At which share of Nb replaced by V does the lattice parameter a of YNb6Sn6 (P6/mmm) come to 5.78 Å, within 0.01 Å? This is determined by calculations with r2SCAN in VASP. Only 0, 16.7, 66.7, 83.3 and 100 % are available as settings for the runs.

Starting at 66.7 %, the result is 5.59 Å. Since the value is too low and one run does not show the trend, the next run is at 16.7 %. Result: 5.74 Å.

Fitting a straight line to the last two results puts the target near 3 %. A run at 0 %, the nearest available setting, yields 5.78 Å. This agrees with the target within tolerance, which ends the search.